To find the biaxial strain in the (001) plane at which GaInP2 (P-4m2) had a mean nearest-neighbour distance of 2.4709 Å, within 0.0020 Å, a series of LAK calculations was run in VASP. Runs could be performed only at -1.5, 0, +1.5 and +3 %.

The search began at 0 %, which gave 2.4562 Å. Because stretching a crystal usually moves its atoms apart, and the value obtained so far was too low, the appropriate next setting was +3 %. It gave 2.4831 Å. Drawing a straight line through the last two results placed the target near +1.6 %. The closest setting available was +1.5 %, and it gave 2.4696 Å. That value was close enough to 2.4709 Å, and no further runs were made. In total the search took three runs.